## Finding the pressure that gives SiS2 (P3_221) a chosen density

For SiS2 (P3_221), the question is which pressure gives a density of 2.47 g/cm³ within 0.01 g/cm³. It is answered with r2SCAN-L calculations, run in VASP. For this question the available settings are 0, 1.5, 3 and 4.5 GPa. No other values can be computed.

Starting at 0 GPa, the calculation gives 2.39 g/cm³.

Here the value is too low, and pressure raises the density. This points to 1.5 GPa as the next setting, which yields 2.48 g/cm³.

This is close enough to the target to fall within the tolerance, and the search finishes with two runs.

An interpolation between the runs places the exact value of 2.47 g/cm³ at about 1.33 GPa.